# The maximum atomic spin moment of crystals that contain vanadium: locating a chosen value

Among 10 crystals that contain vanadium, the aim is to find one with a maximum atomic spin moment of 1.0 μB, within 0.1 μB, by calculating the maximum atomic spin moment with PBE+D3(BJ) in the unnamed code for one candidate after another.

Listed below is the density of states near the Fermi level of each candidate, taken from earlier calculations.

```
candidate,structure,DOS within 0.2 eV of the Fermi level (states/eV per atom)
ScVCl6,P-31m,0.7
NbVSe2S2,P3m1,0.6
VBrO,Pmmn,0.8
VMoS4,P-6m2,0.3
VS2,Imma,0.3
VWSe4,P-6m2,0.3
VMoTe2S2,P3m1,0.3
ZrVS4,P2/m,0.5
ScVF6,P-31m,0.8
VPtSe3S,P3m1,0.5
```

Since earlier results for crystals that contain vanadium show a higher density of states near the Fermi level mostly going with a larger maximum atomic spin moment, the candidates are chosen accordingly.

The first candidate is ScVCl6, and its maximum atomic spin moment comes out as 1.6 μB. Next, because the value is too high, comes VMoS4, whose density of states near the Fermi level of 0.3 states/eV per atom is lower. Its result is 0.6 μB. That is too low, so a crystal with a higher density of states near the Fermi level comes next: ZrVS4, whose density of states near the Fermi level is 0.5 states/eV per atom. It gives 0.9 μB. Since this is within the tolerance of the target value, this crystal is the one that was looked for, found after three runs.